Goal: find the biaxial strain in the (001) plane at which the mean nearest-neighbour distance of SiGe5N8 (Cc) is 1.7845 Å, give or take 0.0007 Å. The calculations are done with PBEsol in the unnamed code. Only a fixed set of settings is available for runs, namely -2.4, -1.6, -0.8 and 0 %.

The first result, at −0.8 %, is 1.7940 Å.

We know that stretching a crystal usually moves its atoms apart. With the current value too high, that points toward −2.4 %, which comes out at 1.7843 Å.

This is close enough to the target of 1.7845 Å, which ends the search after two runs.